The question was at which thickness of a film with (100) faces the surface energy of V2CuO6 (P-1) comes to 0.428 J/m², within 0.008 J/m². We answered it with PBEsol calculations in VASP. No setting other than 3.5, 6.9, 10.4 and 13.8 Å is accessible to the calculations.

The first run, at 3.5 Å, gave 0.296 J/m².

At the end of the range, the first run fell short of the target. This leaves only settings on one side as candidates. We therefore turn to 10.4 Å. It gives 0.424 J/m².

This meets the tolerance. In total, the search required two runs.